The aim here is to find the biaxial strain in the (010) plane at which the volume per atom of Ti3VSi2Ge2 (Pm) reaches 14.452 Å³, within 0.040 Å³. This is done with calculations using PBEsol in VASP. No settings other than -2.4, -1.2, 0, +1.2 and +2.4 % can be used in the calculations.

The search starts at +1.2 %, where the result is 14.863 Å³. Because stretching a crystal usually gives it more volume, and the value at this point is too high, it makes sense to move to -1.2 %. This run gave 14.454 Å³. This result is close enough to the target of 14.452 Å³, and the search stops after two runs.